I looked for the thickness of a film with (10-10) faces at which LiC6 (P6/mmm) has a mean nearest-neighbour distance of 1.5128 Å, allowing 0.0030 Å either way, and used PBEsol in GPAW 26.7.0 for every run. Runs can be done at 3.7, 7.5, 11.2 and 14.9 Å and at no other setting.

At 3.7 Å, the first run gave 1.4669 Å. The first run, made at the limit of the available settings, produced a value that was too low. All remaining candidates therefore lay on one side of it, and of these I took 7.5 Å, which gave 1.4878 Å. Since the last step helped but fell short, I moved on to 14.9 Å, which gave 1.5240 Å. Since the target falls between the runs at 7.5 Å and 14.9 Å, I chose 11.2 Å, between the two. It gave 1.5122 Å. Since this lies within the tolerance, no further runs were needed. The search took four runs in total.